## Search for a target shear modulus among crystals that contain indium

Among 11 crystals that contain indium, we searched for one with a shear modulus of 84.83 GPa to within 3.00 GPa. Each candidate was calculated in turn with SevenNet-l3i5 as implemented in SevenNet 0.13.0.

The following table reports, for each candidate, the formation energy obtained in earlier calculations.

```
candidate    structure  formation energy (eV/atom)
GdGa2InO6           Cm                     -2.0754
Sc2InN3         I4/mmm                     -1.1850
In6As5P           P3m1                     -0.2299
Sc2AlGaInN5       C2/m                     -0.9119
AlInFe2Co4      P4/nmm                     -0.2017
ScAlInN3          C2/m                     -0.8296
Al2GaIn2P5         R3m                     -0.4100
LaScIn6         P4/mmm                     -0.4191
AlIn2Cu3O6       P-3m1                     -1.3733
InCuAu2           P3m1                      0.0583
AlGaIn2O6        P-6m2                     -1.9937
```

Among crystals that contain indium, a higher formation energy mostly goes with a lower shear modulus, according to earlier results. We use this to guide the search.

For the first candidate, AlInFe2Co4, the shear modulus came out as 57.87 GPa. Since the value was below the target, we chose a crystal with a lower formation energy. The choice was ScAlInN3, at -0.8296 eV/atom, which gave 83.87 GPa. It is therefore the crystal that was looked for. The search required two runs.